# Tuning the mean nearest-neighbour distance of TiSiC2 (P6_3mc) by biaxial strain in the (11-20) plane

We look for the biaxial strain in the (11-20) plane that brings the mean nearest-neighbour distance of TiSiC2 (P6_3mc) to 1.9077 Å, to within 0.0020 Å, calculating with PET-MAD-S 1.6+D3(BJ) in UPET. Calculations were possible only at -1.6, -0.8, 0, +0.8 and +1.6 %.

Our first run is at 0 %, and it comes out at 1.9190 Å.

The value so far is too high. Since stretching a crystal usually moves its atoms apart, the next setting should lie on the side that corrects this, so we try -0.8 %, which gives 1.9085 Å.

With this result inside the tolerance, we can stop the search.